Here the target is a density of 4.88 g/cm³ for Ti4C3N (R-3m), within 0.01 g/cm³, and the quantity we vary is the biaxial strain in the (0001) plane. Calculations are done with CHGNet 0.3.0 in the chgnet package. Keep in mind that calculations are available only at -2.4, -1.2, 0, +1.2 and +2.4 %, so the answer has to be one of these settings.

A first run at 0 % gives 4.99 g/cm³. So far the result is too high. Recall that stretching a crystal usually lowers its density. Following that, we try +2.4 % next and obtain 4.89 g/cm³. This is within the tolerance, so the search stops here.